Finding the biaxial strain in the (10-10) plane that gives In2Ag4BrCl5 (P3m1) its target mean nearest-neighbour distance

At which biaxial strain in the (10-10) plane does the mean nearest-neighbour distance of In2Ag4BrCl5 (P3m1) hit 2.7365 Å, within 0.0004 Å? We find out by running SevenNet-0 calculations in SevenNet. For this study, runs are limited to -1, 0, +1 and +2 %, with nothing in between.

First up is -1 %, giving 2.7303 Å. So far the result is too low. We know that stretching a crystal usually moves its atoms apart, so that points to +1 % as the next setting. It gives 2.7381 Å.

With the target somewhere between -1 % and +1 %, we pick 0 % from that range. It comes out at 2.7368 Å. Good enough: it is inside the tolerance band around 2.7365 Å, so no further runs are needed.